The density of PtRu9 (P-6m2) should come to 13.70 g/cm³, within 0.01 g/cm³. I searched for the pressure that does this, using PBEsol in the unnamed code. Keep in mind that the settings are limited to 0, 1.5, 3 and 4.5 GPa.

First I tried 0 GPa. The result was 13.59 g/cm³. The value is too low. From physics, pressure raises the density. So the next run uses 1.5 GPa. The result is 13.65 g/cm³. From the last two runs, a linear estimate gives roughly 2.7 GPa. So I ran 3 GPa, the nearest setting. That gave 13.70 g/cm³. This lies within the tolerance of the target. The search took three runs.